This search looks for the strain along [11-20] under uniaxial stress at which the density of Si3PbC4 (P3m1) comes to 5.736 g/cm³, within 0.006 g/cm³. Each run uses PBE in VASP 6.6.1. Only the values -0.75, 0, +0.75 and +1.5 % can be sampled in the calculations.

At +0.75 %, the first run gives 5.689 g/cm³. The value is too low at this point. We moved to 0 %, since stretching a crystal usually lowers its density. The new value is 5.718 g/cm³.

From a straight line through the last two points, the target lies at about -0.47 %. The run at -0.75 % gives 5.748 g/cm³. The results for -0.75 % and 0 % lie on either side of the target of 5.736 g/cm³. These settings are neighbours. Neither is within the tolerance, so no setting fits. The nearest result is 5.748 g/cm³, from -0.75 %. Between the two, a straight line reaches the target at about -0.45 %.